Which of 14 films that contain palladium has a density of states near the Fermi level of 0.18 states/eV per atom, within 0.03 states/eV per atom? Candidates were calculated one at a time with r2SCAN in the unnamed plane-wave code. The table below lists the mean nearest-neighbour distance of each candidate, taken from earlier calculations.

| candidate | crystal structure | film | mean nearest-neighbour distance (Å) |
|---|---|---|---|
| Ni2Pd3PtSi3(010) | Amm2 | 15.8 Å | 2.342 |
| Ta5Nb3Pd(100) | – | 10 Å, Nb at the surface | 2.708 |
| PdAsSe(110) | P2_13 | 8.6 Å | 2.413 |
| Ta8Pd(100) | I4/mmm | 9.6 Å | 2.766 |
| TiPdGe(10-10) | P-62m | 18.9 Å | 2.550 |
| LaPd3(111) | Cu3Au type | 12.2 Å | 2.904 |
| Ti2PdSi2Ge(010) | – | 9 Å, Pd at the surface | 2.549 |
| Ba6Pd5Pb4O15(100) | – | 10 Å, Pb at the surface | 2.187 |
| NiPdSiGe(010) | Pmc2_1 | 11.9 Å | 2.352 |
| ScPd7As2(100) | I4/mmm | 6.0 Å | 2.533 |
| Co3Pd2PtSeO5(100) | – | 13 Å, Se at the surface | 1.938 |
| AlInPd16(001) | – | 8 Å, In at the surface | 2.694 |
| PdSi(100) | Pnma | 8.3 Å | 2.405 |
| NiPdGe(001) | P4/nmm | 18.6 Å | 2.413 |

Among films that contain palladium, earlier results had shown that the density of states near the Fermi level was mostly higher where the mean nearest-neighbour distance was larger. The candidates were picked with this in mind.

1. ScPd7As2(100) came first and gave a density of states near the Fermi level of 0.47 states/eV per atom.
2. The result was too high. Next came Ni2Pd3PtSi3(010), with a smaller mean nearest-neighbour distance of 2.342 Å, which gave 0.26 states/eV per atom.
3. From the last two results, a linear estimate placed the target near a mean nearest-neighbour distance of 2.269 Å. The candidate closest to this, Ba6Pd5Pb4O15(100) with 2.187 Å, gave 0.18 states/eV per atom.

Its result matched 0.18 states/eV per atom within the tolerance, which made it the crystal looked for.